# Searching crystals that contain gallium for a target formation energy

Can one of 14 crystals that contain gallium reach a formation energy of -0.43 eV/atom? A match within 0.08 eV/atom counts. We test candidates one after another with LDA, run in VASP. Earlier calculations give the volume per atom of each candidate. The table lists them.

<table>
<tr><th>candidate</th><th>structure</th><th>volume per atom (Å³)</th></tr>
<tr><td>NbGaPb2O6</td><td>Amm2</td><td>12.3</td></tr>
<tr><td>GaInAg2Te4</td><td>Fmm2</td><td>30.5</td></tr>
<tr><td>GaAlN2</td><td>Pmn2_1</td><td>10.7</td></tr>
<tr><td>CsRbGa2BrCl5</td><td>Imm2</td><td>26.5</td></tr>
<tr><td>Sc4GaN5</td><td>R-3m</td><td>10.6</td></tr>
<tr><td>GaGe2Sn</td><td>Pmm2</td><td>20.1</td></tr>
<tr><td>GaBiTeO2</td><td>I4mm</td><td>16.8</td></tr>
<tr><td>Ga3AlN4</td><td>Cm</td><td>10.9</td></tr>
<tr><td>La2GaAg4Pb</td><td>R-3m</td><td>21.5</td></tr>
<tr><td>Al2GaIn5Sb8</td><td>Imm2</td><td>31.6</td></tr>
<tr><td>HfZn2Ga</td><td>P4/mmm</td><td>15.2</td></tr>
<tr><td>Ga2S3</td><td>Cc</td><td>20.5</td></tr>
<tr><td>GaGeSbTe4</td><td>I-4m2</td><td>27.9</td></tr>
<tr><td>Ga3AsP2</td><td>P3m1</td><td>20.4</td></tr>
</table>

Among crystals that contain gallium, a larger volume per atom mostly goes with a higher formation energy, according to earlier results. The search uses this to pick the next candidate.

1. The search begins with La2GaAg4Pb. The calculation gives -0.31 eV/atom.
2. To bring the value down, we need a smaller volume per atom. Ga3AsP2 has 20.4 Å³ and gives -0.38 eV/atom.

The result is within the tolerance of the target value. This crystal is the answer.